At which biaxial strain in the (001) plane does the strain normal to the plane of CuSn4 (Ccce) reach −1.70 %, within 0.20 %? Calculations with PBE in GPAW answer this. Only the values -2, -1, +1 and +2 % can be sampled in the calculations.

The search begins at −1 %, which gives 0.74 %. The value is too high at this point. We moved to +1 %, since a crystal that is stretched in a plane usually gets thinner across it. The new value is −0.72 %.

From a straight line through the last two points, the target lies at about +2.3 %. The run at +2 % gives −1.70 %. This value is close enough to the target. The search is complete after three runs.